Searching among crystals that contain carbon for a chosen band gap

Which of 11 crystals that contain carbon has a band gap of 6.33 eV, to within 0.20 eV? To find out, the band gap is calculated for one candidate at a time with G0W0@PBE in VASP. The crystal structures had already been relaxed with r2SCAN before these calculations were made.

The candidates and their known values of mean atomic mass are these:

```
candidate	mean atomic mass (u)
Cs2PtC2 (P-3m1)	96.98
CO2 (P3_221)	14.67
GeC (P3m1)	42.32
SiC (Cm)	20.05
CaZnC2O6 (R-3)	22.55
TiSiC2 (P3m1)	24.99
SiC2 (P3m1)	17.37
MgCN2 (R-3m)	16.08
SiSnC2 (P-4m2)	42.70
SiSn3C4 (P-43m)	54.03
SnC (P6_3mc)	65.36
```

Looking at earlier results for crystals that contain carbon, a higher mean atomic mass generally comes with a smaller band gap. This trend, limited to crystals that contain carbon, shapes the search. The first candidate is SiC, with a band gap of 2.93 eV. That is too low, so the next candidate should have a lower mean atomic mass: CO2, with 14.67 u. It gives 9.08 eV. A linear estimate from the two latest results places the target at about 17.08 u in mean atomic mass. SiC2, at 17.37 u, is the closest remaining candidate, giving 2.21 eV. The last result is too low. Going to a lower mean atomic mass means MgCN2, with 16.08 u, and its result is 6.25 eV. This crystal is the one the search set out to find.